**Selection of a crystal by ionisation energy from films that contain aluminium**

The search concerns 11 films that contain aluminium, of which one with an ionisation energy of 4.5 eV (within 0.1 eV) is wanted. Each ionisation energy is calculated separately with PBEsol in VASP. Earlier calculations give the following values of the band gap for the candidates.

```
candidate            crystal structure                    film  band gap (eV)
Al4GaP5(11-20)                     R3m                   3.9 Å           2.09
Al2AsP(11-20)                     P3m1                   7.9 Å           1.70
AlP(11-20)                    wurtzite                   5.8 Å           1.23
AlInCu2O4(11-20)                  R-3m                   7.7 Å           0.30
Al2Ga5In3N10(11-20)                  –  8 Å, Al at the surface           1.00
Al4InP5(11-20)                     R3m                   3.9 Å           2.10
Y3AlO6(010)                         Cm                   5.2 Å           2.70
AlIn2AsP2(010)                      Cm                  10.3 Å           0.96
AlInAsP(11-20)                     R3m                  16.3 Å           0.85
AlGa2N3(010)                      Imm2                  18.9 Å           2.15
Li3Al3Cl2F10(110)                    –  9 Å, Cl at the surface           5.29
```

Earlier results for films that contain aluminium indicate that a larger band gap mostly comes with a higher ionisation energy, and the candidates are chosen with this in mind.

1. Al4InP5(11-20) is calculated first and yields 5.9 eV.
2. This is too high, so a crystal with a smaller band gap is taken next: AlInCu2O4(11-20), with 0.30 eV. It gives 4.6 eV.

The target is met by this crystal, so no further candidates are examined.